At which share of Te replaced by Se does the mean nearest-neighbour distance of MoTe2 (single layer) come to 2.713 Å, within 0.010 Å? Calculations with PBEsol in VASP 6.6.1 answer this. Runs are possible at 0, 25, 50, 75 and 100 % and at no other setting.

We start at 75 %, which gives 2.556 Å. That is below the target, but one point does not tell which way to go. A run at 25 % gives 2.629 Å. The direction was right, but the step was not large enough. A run further on, at 0 %, gives 2.717 Å. This meets the tolerance, and no further runs are needed.